**A target band gap and where to find it among crystals that contain lead**

Among 13 crystals that contain lead, one is sought whose band gap is 2.393 eV within 0.090 eV. Calculations with LDA in FLEUR are run on one candidate after another. Before the calculations, each structure was relaxed with PBE.

For guidance, here is the known mean atomic mass of each candidate.

```
candidate          structure  mean atomic mass (u)
Rb2Pb2H5Br            P4/mmm                    67
HfPbO3      cubic perovskite                    87
Hg2PbP2                P-4m2                   134
CdPbTeS                  R3m                   120
La2TiPbO6                R-3                    63
CdSnPb4Te6             P-3m1                   152
Cd2PbF6               I4/mmm                    61
SnPbO3                   R32                    75
PbZrO3                  P4mm                    69
Al2Pb                   Immm                    87
Ca4Au2PbBi              R-3m                   121
LaTaPb2O6               C2/m                    83
SnPbO3      cubic perovskite                    75
```

For crystals that contain lead, the mean atomic mass and the band gap have mostly moved in opposite directions in earlier results. So we pick candidates with that in mind. Candidate one is Ca4Au2PbBi, which gives 0.000 eV. The result is too low. We move to La2TiPbO6, whose mean atomic mass is lower at 63 u, and get 2.137 eV. Since the result is too low, we turn to Cd2PbF6, which has a lower mean atomic mass (61 u). It gives 2.373 eV. This is the crystal we were looking for, so the search stops here.